Search among crystals of space group C2/m for a target band gap

Goal: find among 16 crystals of space group C2/m a crystal whose band gap is 5.883 eV, within 0.100 eV. Each candidate was calculated separately with PBE in FLEUR MaX-R8.1. Structure relaxation had been done in advance, with PBEsol.

We used the known mean atomic mass of the candidates, listed here.

```
candidate   mean atomic mass (u)
Mg3ZnF8                       24
AlIn2Cu3O6                    45
MnCuO2                        38
Sc2GaN3                       34
ZrHfCN                        74
CoNi2Sn2S2                    68
Mg2ZnO3                       27
Gd2O3                         72
LiCuO2                        26
TaInN2O                       68
MgZnO2                        30
CoPt2Rh                      138
HfTa4C5                       96
GaIn                          92
NiRu                          80
Pb2OF5                        66
```

For crystals of space group C2/m, earlier results indicated that the band gap is mostly smaller where the mean atomic mass is higher. The choice was guided by this.

1. We started with HfTa4C5, which gave 0.000 eV.
2. This was too low, so a crystal with a lower mean atomic mass came next: LiCuO2, whose mean atomic mass is 26 u. It gave 0.396 eV.
3. Since the result was too low, we chose Mg3ZnF8, with a lower mean atomic mass (24 u). Its result was 5.826 eV.

This crystal met 5.883 eV, which ended the search after three runs.